The aim is to find the biaxial strain in the (0001) plane at which the band gap of GaAlAs2 (P3m1) reaches 0.44 eV, within 0.02 eV. This is determined by calculations with PBEsol in FLEUR. The set of admissible settings is restricted to -2, -1, 0, +1 and +2 %.

The first run, at 0 %, gives 0.66 eV. The value exceeds the target, but one run alone does not indicate the direction of change. A second calculation at +1 % gives 0.56 eV. A linear estimate based on the last two results places the target near +2.2 %. The run is made at the closest available setting, +2 %, and yields 0.44 eV. The deviation from 0.44 eV is within the tolerance. The search is therefore complete after three runs.